The task is to pick, from 9 crystals of two elements, a crystal with a transverse speed of sound of 2.78 km/s within 0.07 km/s. We calculate the transverse speed of sound with PET-OMat-S in UPET, one candidate at a time. The following table gives the known mean atomic mass for every candidate.

| candidate | structure | mean atomic mass (u) |
|---|---|---|
| Mn4Al3 | I4/mmm | 43 |
| VAu3 | Cu3Au type | 160 |
| Ta6V7 | R-3m | 111 |
| MnPd7 | Cmmm | 100 |
| MnFe2 | P-3m1 | 56 |
| PdRu | P4/mmm | 104 |
| Nb3W | P4/mmm | 116 |
| TiNi | CsCl type | 53 |
| PdIr | P4/mmm | 149 |

Since earlier results for crystals of two elements show that a higher mean atomic mass mostly goes with a lower transverse speed of sound, this trend serves as a guide in the search.

For Mn4Al3, the first candidate, the result is 4.26 km/s.

The result is too high. Following the rule of thumb, we pick PdRu, which has a higher mean atomic mass of 104 u, and obtain 3.11 km/s.

A straight line through the last two results puts the target at a mean atomic mass of about 122 u. Of the remaining candidates, Nb3W comes nearest with 116 u, and it gives 1.37 km/s.

The last two results, taken along a straight line, point to a mean atomic mass of about 106 u. Among those left, Ta6V7 with 111 u is nearest, and it gives 2.12 km/s.

A search of this kind can end without a result, and this one did. The rule that steered the search, together with the values already obtained, places the wanted mean atomic mass between 104 u and 111 u. None of the remaining candidates lies in that interval, and the closest result, 3.11 km/s, belonged to PdRu.